Which of the crystals that contain rhodium has the wanted net spin moment per atom

Among 8 crystals that contain rhodium, one with a net spin moment per atom of 0.680 μB is sought, within 0.040 μB. The net spin moment per atom comes from revPBE runs in FLEUR, one candidate after the other. All geometries come from an earlier relaxation with PBEsol. The table lists the density of states near the Fermi level of each candidate, taken from earlier calculations.

```json
[
  {"candidate": "Al2Co3Rh3 (P-6m2)", "DOS within 0.2 eV of the Fermi level (states/eV per atom)": 1.500},
  {"candidate": "AlFe2Rh (P4/mmm)", "DOS within 0.2 eV of the Fermi level (states/eV per atom)": 0.719},
  {"candidate": "Cu2PtRh (I-4m2)", "DOS within 0.2 eV of the Fermi level (states/eV per atom)": 1.208},
  {"candidate": "Fe4Co3Rh (P4/mmm)", "DOS within 0.2 eV of the Fermi level (states/eV per atom)": 0.784},
  {"candidate": "Co2RhRu (P3m1)", "DOS within 0.2 eV of the Fermi level (states/eV per atom)": 1.046},
  {"candidate": "NiPtRhRu (Pmmm)", "DOS within 0.2 eV of the Fermi level (states/eV per atom)": 1.729},
  {"candidate": "CoRh (Cmcm)", "DOS within 0.2 eV of the Fermi level (states/eV per atom)": 1.387},
  {"candidate": "Co2NiRh (P3m1)", "DOS within 0.2 eV of the Fermi level (states/eV per atom)": 1.067}
]
```

The choice is guided by earlier results for crystals that contain rhodium: where the density of states near the Fermi level is higher, the net spin moment per atom is mostly smaller.

First: Co2NiRh. Result: 1.151 μB. The last result is too high. A higher density of states near the Fermi level points to CoRh (1.387 states/eV per atom), which gives 1.154 μB. The result of CoRh is further from the target, not closer. So more than the density of states near the Fermi level is at work. The search goes on. Since the value is too high, NiPtRhRu is tried next for its higher density of states near the Fermi level of 1.729 states/eV per atom. It gives 0.000 μB. A linear estimate from the last two results gives a density of states near the Fermi level of about 1.527 states/eV per atom. The closest remaining candidate is Al2Co3Rh3, with 1.500 states/eV per atom. It gives 0.666 μB. This crystal meets the target of 0.680 μB, and the search ends after four runs.